Among 12 films that contain oxygen, we look for one whose ionisation energy comes to 7.8 eV within 0.1 eV, calculating the ionisation energy with r2SCAN in VASP 6.6.1 for one candidate after another.

For each of the candidates, the mean nearest-neighbour distance has been determined in previous calculations. The values are as follows.

```
candidate	crystal structure	film	mean nearest-neighbour distance (Å)
MgTi2O5(001)	Cmcm	5.0 Å	1.82
SiO2(110)	I-42d	5.3 Å	1.62
Bi2TeO2(101)	I4/mmm	3.8 Å	2.31
Zn2CdO3(110)	Cmc2_1	10.1 Å	1.97
MgTiO3(001)	C2/m	19.1 Å	1.90
HfSnO4(001)	P2_1/c	8.0 Å	2.00
YClO(100)	P4/nmm	9.7 Å	2.43
Al2O3(11-20)	R3m	6.0 Å	1.77
ZnO(10-10)	wurtzite	5.6 Å	1.88
V2Zn2O7(110)	C2/m	5.0 Å	1.77
Ca4Bi2O(100)	I4/mmm	4.7 Å	2.66
V2O5(010)	Pmmn	17.5 Å	1.70
```

Earlier results for films that contain oxygen show that those with a larger mean nearest-neighbour distance mostly have a lower ionisation energy. This guides the choice among the candidates. We begin with Al2O3(11-20), for which the calculation gives 6.9 eV. As the last result is too low, we move to SiO2(110), whose mean nearest-neighbour distance is smaller at 1.62 Å, and obtain 7.8 eV. The value lies within the tolerance, so this is the crystal the search was meant to find.